Search for a specified gap between filled and empty levels in point defects in crystals that contain silicon

Using r2SCAN+rVV10 in the unnamed code, we calculate the gap between filled and empty levels of 12 point defects in crystals that contain silicon one by one until a value of 0.285 eV, within 0.030 eV, is found. For each candidate, the distance to the site's neighbours from earlier calculations is given below.

```
candidate     crystal structure                      defect  mean distance to neighbours (Å)
Ag2HgSiSe2S2                 C2   O-doped, cell of 32 atoms                           1.5938
Si3PbC4                    P3m1  Ta-doped, cell of 32 atoms                           2.0525
RuSi                      P2_13                    6.25% Fe                           2.6429
ZnCu2SiTe4                I-42m  Sn-doped, cell of 32 atoms                           2.7659
Si2N2O                   Cmc2_1  Cd-doped, cell of 40 atoms                           2.1178
Cu2SiS3                      Cc   V-doped, cell of 36 atoms                           2.2576
Mg2SiO4                   P-3m1  Sb-doped, cell of 42 atoms                           1.9890
Ni2SiO4                  spinel  As-doped, cell of 56 atoms                           1.8300
Y2Si2O7                    C2/m  Fe-doped, cell of 33 atoms                           1.7637
In4SiGe3O14                R-3m  Sn-doped, cell of 44 atoms                           2.0380
Si2Ge3SnN8                   Pm   S-doped, cell of 28 atoms                           2.2829
CoSi                      P2_13  Sb-doped, cell of 32 atoms                           2.6505
```

Earlier results for point defects in crystals that contain silicon show that those with a larger distance to the site's neighbours mostly have a smaller gap between filled and empty levels. This guides the choice of candidates.

1. We start with Fe-doped Y2Si2O7, which gives 0.702 eV.
2. Being above the target, the result calls for a larger distance to the site's neighbours. The next candidate, Sn-doped In4SiGe3O14 at 2.0380 Å, gives 1.984 eV.
3. The result for Sn-doped In4SiGe3O14 moved away from the target, against the rule of thumb, so the distance to the site's neighbours is not the only factor. The search continues. To lower the result, we select Sn-doped ZnCu2SiTe4, with a larger distance to the site's neighbours of 2.7659 Å. Its value is 0.287 eV.

With a result matching 0.285 eV, this crystal is the one sought, identified after three runs.